**Finding the thickness of a film with (111) faces that gives Co (fcc) a chosen density of states near the Fermi level**

At which thickness of a film with (111) faces does the density of states near the Fermi level of Co (fcc) reach 1.279 states/eV per atom, within 0.009 states/eV per atom? Calculations with RPBE in GPAW answer this. Only the settings 6.1, 10.1, 14.2 and 18.3 Å are available for runs.

The result of the first run, at 14.2 Å, is 1.097 states/eV per atom.

This lies below the target. To see which way the value moves, a second run is made at 18.3 Å, which gives 1.096 states/eV per atom.

The value moved away from the target, so the search turns to 10.1 Å, on the other side, which gives 1.107 states/eV per atom.

The result approached the target but fell short, so the search continues at 6.1 Å, which gives 1.273 states/eV per atom.

This is within the tolerance of the target, so the search ends after four runs.